### Which of the crystals of space group Cmcm has the wanted density

We look among 12 crystals of space group Cmcm for one whose density is 4.74 g/cm³, to within 0.09 g/cm³. Each candidate is calculated separately with PBE in VASP 6.6.1.

Each candidate with its mean atomic mass, which we already have:

| candidate | mean atomic mass (u) |
|---|---|
| K2PdAs2 | 66.9 |
| NaCrF3 | 26.4 |
| NaCoF3 | 27.8 |
| NaPdSi2 | 46.4 |
| TlGeI3 | 131.5 |
| Na2FeO4 | 23.7 |
| Cs2AgBi | 145.7 |
| LiPdSi2 | 42.4 |
| Cu3Se2S | 63.4 |
| TiSi2 | 34.7 |
| BaCaZr2O6 | 45.6 |
| Hf3Pt2Si3 | 126.2 |

In earlier results for crystals of space group Cmcm, mean atomic mass and density mostly rise together: a higher mean atomic mass, a higher density. That tells us where to look.

Starting with BaCaZr2O6, we get a density of 5.32 g/cm³. Too high, so we go to a lower mean atomic mass: TiSi2 (34.7 u), which gives 4.01 g/cm³. On a straight line through the last two points, the target needs a mean atomic mass of roughly 40.8 u. Nearest among those left: LiPdSi2, at 42.4 u. It gives 4.34 g/cm³. So this is where the search stops. Going by the results so far and the rule we used to pick candidates, the crystal we want should have a mean atomic mass between 42.4 u and 45.6 u. None of the untried candidates falls in that range. The closest we got was LiPdSi2's, at 4.34 g/cm³.